### Pressure as a means of setting the volume per atom of CaC2 (I4/mmm)

The question taken up next concerns CaC2 (I4/mmm): which pressure gives it a volume per atom of 14.48 Å³, to within 0.07 Å³? It is settled by calculations with PBEsol+D3(BJ) in Quantum ESPRESSO 7.5. Calculations are available at 0, 2, 4, 6 and 8 GPa and at no other settings.

At 0 GPa, the starting point, the result is 14.92 Å³. The value so far is too high. Since pressure lowers the volume per atom, the next setting is 2 GPa, which gives 14.49 Å³. This meets the target: at 2 GPa, the value is 14.49 Å³, after two runs in total.